## Search over share of Ge replaced by C for the wanted lattice parameter b of Si5Ge3Sn2 (Cm)

This part of the work searches over share of Ge replaced by C for Si5Ge3Sn2 (Cm) until its lattice parameter b matches 3.910 Å to within 0.020 Å, using r2SCAN calculations in VASP 6.6.1. We can carry out the calculations at 0, 33.3, 66.7 and 100 %, and at no other settings.

First up is the run at 0 %, which gives 4.036 Å. A value that is too high from the very end of the range narrows things down to one side. Our next run therefore used 33.3 %, and it returned 3.898 Å. We are now within the tolerance of the target, so no further runs are needed. In total the search took two runs.